## Screening of copper-doped crystals for a chosen substitution energy

To find which of 12 copper-doped crystals has a substitution energy of 1.67 eV within 0.07 eV, I calculated the candidates one by one using VASP 6.6.1 at the PBEsol level.

Earlier calculations give the distance to the site's neighbours for every candidate, as shown below.

| candidate | crystal structure | defect | mean distance to neighbours (Å) |
|---|---|---|---|
| Zn2CdS3 | P3m1 | Cu-doped, cell of 24 atoms | 2.260 |
| Ir | fcc | Cu-doped, cell of 27 atoms | 2.707 |
| MgZn3O4 | Pm | Cu-doped, cell of 32 atoms | 1.980 |
| Co4Si3Ge | R3 | Cu-doped, cell of 32 atoms | 2.567 |
| AlPtMo6 | Pm-3 | Cu-doped, cell of 32 atoms | 2.739 |
| Al2CoAg | P4/mmm | Cu-doped, −3% biaxial strain in the (001) plane, cell of 32 atoms | 2.765 |
| ScZnAlO4 | R3m | Cu-doped, cell of 28 atoms | 1.978 |
| ZnS | P6_3mc | Cu-doped, cell of 36 atoms | 2.268 |
| LaRu2P2 | I4/mmm | Cu-doped, cell of 25 atoms | 2.372 |
| V6GaSi | Pm-3 | Cu-doped, cell of 32 atoms | 2.621 |
| MgZnO2 | P4/mmm | Cu-doped, cell of 32 atoms | 2.139 |
| Zn3SeS2 | R3 | Cu-doped, cell of 24 atoms | 2.290 |

Earlier results show a tendency among copper-doped crystals: a larger distance to the site's neighbours mostly goes with a lower substitution energy. This served as a guide for the choice.

A first calculation for Cu-doped AlPtMo6 gave 1.38 eV. With the result too low, a smaller distance to the site's neighbours was called for, and Cu-doped Ir (2.707 Å) came next, giving 0.78 eV. Against expectation, Cu-doped Ir moved the value away from the target, and the distance to the site's neighbours is therefore not the whole story. As the result was below the target, the next candidate needed a smaller distance to the site's neighbours. Cu-doped Co4Si3Ge, with 2.567 Å, gave 1.42 eV. This is too low, so I turned to a crystal with a smaller distance to the site's neighbours: Cu-doped LaRu2P2, whose distance to the site's neighbours is 2.372 Å. It gave 1.54 eV. I estimated the required distance to the site's neighbours at about 2.161 Å with a straight line through the last two points. Cu-doped MgZnO2, at 2.139 Å, was the closest match left and gave 5.18 eV. From the last two results, a linear estimate pointed to a distance to the site's neighbours of about 2.364 Å. Among the remaining candidates, Cu-doped Zn3SeS2 was closest, with 2.290 Å, and its result was 1.62 eV. That places the crystal within the tolerance, and the search among the candidates ended there.